Using PBE in VASP 6.6.1, the maximum zone-centre phonon frequency without LO shift is calculated for candidates from 10 crystals with the cubic perovskite structure in turn until one lies within 20.00 cm⁻¹ of 452.41 cm⁻¹.

Earlier calculations provide the mean nearest-neighbour distance of all candidates. They are collected in the table below.

```
candidate	mean nearest-neighbour distance (Å)
SrSnO3	2.226
ScInO3	2.201
RbHgCl3	2.903
CsSrI3	3.507
CaTaO3	2.179
TaHgO3	2.188
BaZrO3	2.289
AlInO3	2.012
LiCdF3	2.391
CaZrO3	2.240
```

The candidates are crystals with the cubic perovskite structure. For such crystals with the cubic perovskite structure, earlier results link a larger mean nearest-neighbour distance with a lower maximum zone-centre phonon frequency without LO shift in most cases. The choice relies on this link.

The first candidate is CaZrO3, with a maximum zone-centre phonon frequency without LO shift of 582.01 cm⁻¹.

The value exceeds the target, so the search moves to a larger mean nearest-neighbour distance. LiCdF3, at 2.391 Å, gives 445.05 cm⁻¹.

The result matches the target of 452.41 cm⁻¹ within the tolerance, so this crystal is the one sought.